Setting biaxial strain in the (100) plane so that Al5InN6 (Cm) has the wanted volume per atom

PBEsol calculations in VASP are used to find the biaxial strain in the (100) plane at which Al5InN6 (Cm) has a volume per atom of 11.31 Å³, to within 0.03 Å³. Calculations can be done at -1.2, 0, +1.2 and +2.4 % only.

Initial setting 0 % gives 11.22 Å³.
So far the result is too low. Because stretching a crystal usually gives it more volume, the search moves to +2.4 %. The result there is 11.54 Å³.
From a linear estimate, the target lies at about +0.7 %. Running the nearest setting, +1.2 %: 11.38 Å³.
No setting meets the tolerance. The target of 11.31 Å³ lies between the results for 0 % and +1.2 %, two neighbouring settings, but neither is close enough. The closer one is +1.2 %, at 11.38 Å³. A straight line between the two results reaches 11.31 Å³ at about +0.7 %.